On the biaxial strain in the (001) plane required for a given volume per atom of WMoSb2P2 (Cm)

To find the biaxial strain in the (001) plane at which WMoSb2P2 (Cm) has a volume per atom of 18.3 Å³ (within 0.1 Å³), I ran a series of PBEsol calculations in CP2K 2026.2. No settings other than -2.4, -1.2, 0, +1.2 and +2.4 % can be used for the runs.

At 0 %, the calculation gives 17.9 Å³. Because stretching a crystal usually gives it more volume, and the current value is too low, the appropriate next step is +1.2 %. The run there gives 18.2 Å³. This meets the target within the tolerance. The search is complete after two runs.